**Finding a wanted electron affinity within films with (11-20) faces**

The aim was to find which of 11 films with (11-20) faces had an electron affinity of 3.179 eV, within 0.060 eV. The electron affinity was calculated for one candidate at a time with LDA in SIESTA 5.4.2. For reference, the candidates' band gaps from earlier calculations were as follows.

| candidate | crystal structure | film | band gap (eV) |
|---|---|---|---|
| Ge2TeS(11-20) | R3m | 4.0 Å | 0.88 |
| Ge3Sn(11-20) | P3m1 | 6.3 Å, H-capped | 1.84 |
| ZnSnSb2(11-20) | R3m | 4.4 Å | 0.50 |
| GeSn2C(11-20) | P3m1 | 7.9 Å | 0.35 |
| GaAlN2(11-20) | P3m1 | 6.2 Å | 2.40 |
| NaTlF2(11-20) | R-3m | 5.2 Å | 2.30 |
| BeGeAs2(11-20) | R3m | 3.8 Å | 0.88 |
| CaPbTe2(11-20) | – | 9 Å, Te at the surface | 1.43 |
| GeTe(11-20) | R3m | 4.2 Å | 0.45 |
| ScInN2(11-20) | P3m1 | 3.5 Å | 1.67 |
| GaInBiSb(11-20) | R3m | 4.5 Å | 0.94 |

Earlier data on films with (11-20) faces linked a larger band gap with a smaller electron affinity in most cases. This relation, limited to films with (11-20) faces, directed the search.

The search began with ZnSnSb2(11-20), which gave 4.387 eV.

Too high. A larger band gap was sought, and Ge3Sn(11-20), at 1.84 eV, gave 3.197 eV.

It matched 3.179 eV within the tolerance, which identified it as the crystal looked for. The search took two runs.